Using PET-OMAD-S in UPET, candidates from 12 crystals that contain silicon are calculated in turn to find a density of 5.1 g/cm³, within 0.3 g/cm³.

Candidates with their known mean atomic mass:

```
candidate    structure  mean atomic mass (u)
SiPbC2             R3m                  64.8
PdPt3Si2Ge2         Pm                 111.6
Ti2SiGe           C2/m                  49.1
Mg2SiGeN4           Pc                  25.7
TiSiO4            Pmma                  23.3
SrSi2        CdI2 type                  47.9
Si4GeC5             Cm                  24.5
HfSi2O6             C2                  36.7
YSi               Cmcm                  58.5
Au2SiP2           Cmcm                  96.8
Pt2SiGe         Pmc2_1                 122.7
SiGe2Pb          F-43m                  95.1
```

Earlier results for crystals that contain silicon show that those with a higher mean atomic mass mostly have a higher density. This guides the choice.

1. The search begins with TiSiO4, whose density is 1.9 g/cm³.
2. That is below the target, so the next candidate should have a higher mean atomic mass: YSi, whose mean atomic mass is 58.5 u. It gives 4.6 g/cm³.
3. The last two results give a linear estimate of about 65.0 u for the mean atomic mass. Among the remaining crystals SiPbC2 is closest, at 64.8 u. It gives 7.7 g/cm³.

Search closed without a match. The results so far and the search rule put the wanted mean atomic mass between 58.5 u and 64.8 u, but no untried candidate falls in that range. Closest: YSi, at 4.6 g/cm³.